The aim is to find which of 13 crystals that contain gallium has a volume per atom of 24.37 Å³, within 0.70 Å³. The volume per atom is calculated with PBEsol+D3 in GPAW 26.7.0, one candidate at a time. Known values of the mean atomic mass for the candidates:

\begin{tabular}{lr}
\hline
candidate & mean atomic mass (u) \\
\hline
Ga3AsP2 (Cm) & 58 \\
GaSb (zinc blende) & 96 \\
ZnAlGaSe4 (I-4) & 68 \\
Al2GaAs2P (P3m1) & 51 \\
GaIn3P4 (P-43m) & 67 \\
GaO (I4/mmm) & 43 \\
AlGaInSb3 (P3m1) & 96 \\
Ga2SeS (P-6m2) & 63 \\
GaInTe2 (R3m) & 110 \\
GaInP2 (P-4m2) & 62 \\
GaIn2AsP2 (Imm2) & 73 \\
GaInN2 (Pmn2\_1) & 53 \\
Ga2SbP (P-4m2) & 73 \\
\hline
\end{tabular}

Earlier results for crystals that contain gallium show that those with a higher mean atomic mass mostly have a larger volume per atom, which guides the choice.

1. Ga3AsP2 comes first and gives 21.05 Å³.
2. The value is below the target. A candidate with a higher mean atomic mass, Ga2SbP at 73 u, gives 23.94 Å³.

The result meets the target of 24.37 Å³ within tolerance, and the search ends with this crystal after two runs.